The question here is at which biaxial strain in the (110) plane the volume per atom of Cd3Pb3Se4S2 (P4mm) reaches 25.560 Å³, within 0.070 Å³. Calculations with PBE in VASP answer it. One thing to be aware of is that the setting cannot be varied freely. Runs are possible at -1.6, -0.8, 0, +0.8 and +1.6 % and at no other values.

I started at +0.8 %, which gives 26.512 Å³. The current result is too high, and stretching a crystal usually gives it more volume. Putting those two together, the next setting to try was 0 %. It gave 26.171 Å³. A straight line through the last two runs reaches the target at about -1.43 %. The nearest setting available is -1.6 %, which gives 25.514 Å³. That is close enough to 25.560 Å³, so no further runs were needed.